Which of these 9 crystals of space group Cm has an effective hole mass of 0.23 mₑ, within 0.05 mₑ? Each candidate is calculated in turn, with PBE in CP2K 2026.2. Earlier calculations give the band gap of each candidate:

```
candidate     band gap (eV)
Sc2InBN4              0.724
Ge4SN4O               2.109
RbLaZrHfO6            3.191
Al3Ga2Sb2As3          0.444
Zn6Se5S               1.212
AlGa4InN6             1.519
Sc2Al3GaN6            1.372
Al4SbAs2P             0.960
Ba4Cu2Se3O3           0.338
```

Earlier data on crystals of space group Cm help here. Those with a larger band gap tend to have a larger effective hole mass. So the band gap points to the next candidate.

1. The first candidate is AlGa4InN6. Its effective hole mass comes out at 0.42 mₑ.
2. Since the result is too high, the next candidate has a smaller band gap. This is Sc2Al3GaN6, with 1.372 eV. Its result: 0.37 mₑ.
3. The result is above the target. So the next pick is Zn6Se5S, with a smaller band gap of 1.212 eV. It gives 0.24 mₑ.

The tolerance is met, so this is the crystal we wanted.